Young's modulus of crystals of space group P-3m1: selection of a candidate

The aim is to find which of 11 crystals of space group P-3m1 has a Young's modulus of 127.31 GPa, within 10.00 GPa. The Young's modulus is calculated for one candidate at a time with SevenNet-0 in SevenNet 0.13.0.

The table below lists the mean nearest-neighbour distance of each candidate, taken from earlier calculations.

| candidate | mean nearest-neighbour distance (Å) |
|---|---|
| Hf2PC | 2.4071 |
| In8Cu5Au3 | 2.6691 |
| Zr2HfCN2 | 2.2856 |
| AlNi4As3 | 2.4079 |
| KIn2AgSe2 | 2.9322 |
| Ba3V2CdO9 | 2.1021 |
| VMnBi2 | 2.8598 |
| AlCoCu2 | 2.5658 |
| Mn3CdTe4 | 2.8922 |
| K2Si2Ge2O7 | 1.8843 |
| HfTiN2 | 2.1936 |

For crystals of space group P-3m1, earlier results indicate that the Young's modulus is mostly lower when the mean nearest-neighbour distance is larger. This rule guided the next choice.

The first candidate is KIn2AgSe2, with a Young's modulus of 26.45 GPa.

The value is below the target, and AlCoCu2, with a smaller mean nearest-neighbour distance of 2.5658 Å, is tried next. It gives 129.88 GPa.

Since the result agrees with 127.31 GPa, this crystal is the one that was looked for.